Our task is to find a crystal. It should have a mean nearest-neighbour distance of 2.3722 Å, within 0.0200 Å. The candidates are 9 crystals of the CdI2 type, and we calculate them one by one with PBEsol in VASP 6.6.1.

Before starting, look at the mean atomic mass. The table gives it for all candidates.

```json
[
  {"candidate": "GaIn2", "mean atomic mass (u)": 99.8},
  {"candidate": "Ag2Pt", "mean atomic mass (u)": 136.9},
  {"candidate": "Co2Ni", "mean atomic mass (u)": 58.9},
  {"candidate": "VFe2", "mean atomic mass (u)": 54.2},
  {"candidate": "Ta2Ge", "mean atomic mass (u)": 144.8},
  {"candidate": "CoSi2", "mean atomic mass (u)": 38.4},
  {"candidate": "RuMo2", "mean atomic mass (u)": 97.7},
  {"candidate": "BaGe2", "mean atomic mass (u)": 94.2},
  {"candidate": "Ti2S", "mean atomic mass (u)": 42.6}
]
```

We can use earlier results for crystals of the CdI2 type. In these, a higher mean atomic mass usually comes with a larger mean nearest-neighbour distance. So the mean atomic mass helps us choose.

Let us begin with Ta2Ge. Its mean nearest-neighbour distance is 2.6284 Å.

The value lies above the target. The next candidate should have a lower mean atomic mass. GaIn2 has 99.8 u, and it gives 3.1285 Å.

This step did not help. The result for GaIn2 went the wrong way. The mean atomic mass is only a rough guide. So we keep searching. Since the result is above the target, I picked a crystal with a lower mean atomic mass: CoSi2, at 38.4 u. It gives 2.3099 Å.

A straight line through the last two results puts the target at a mean atomic mass of about 43.1 u. Of the remaining candidates, Ti2S comes nearest (42.6 u), and it gives 2.3802 Å.

This is the crystal we were looking for. The search stops here.